Which biaxial strain in the (010) plane gives K2SnTe3 (Cmce) a density of 4.342 g/cm³, to within 0.007 g/cm³? This is determined by calculations with PBE in GPAW. No settings other than -2.25, -1.5, -0.75 and 0 % can be run.

The first run, at −0.75 %, gives 4.291 g/cm³.

Value too low. The correction follows from the fact that stretching a crystal usually lowers its density, so −1.5 % is run next and gives 4.338 g/cm³.

This is within the tolerance, and the search ends after two runs.